Among 8 crystals that contain strontium, I searched for one with a formation energy of −0.95 eV/atom, to within 0.10 eV/atom, calculating candidates one by one with HSE06 in VASP 6.6.1. The volume per atom of each candidate is known from earlier calculations:

```
candidate          volume per atom (Å³)
BaSr3Ni4O8 (Imm2)                 14.47
SrZrO3 (R-3c)                     13.89
SrHfO3 (I4/mcm)                   13.55
SrS2 (Immm)                       26.72
SrCa2PN (P4/mmm)                  22.55
Sr2AgAuO4 (C2/m)                  15.73
SrCa2AsN (P4/mmm)                 23.11
SrCa2SbN (P4/mmm)                 24.63
```

Among crystals that contain strontium, a larger volume per atom has mostly gone with a higher formation energy in earlier results, so I let that guide which candidate to try.

I start with Sr2AgAuO4, which gives −1.54 eV/atom.

Too low, so I move to a larger volume per atom and pick SrCa2PN (22.55 Å³). The result is −0.98 eV/atom.

This is the crystal I was looking for.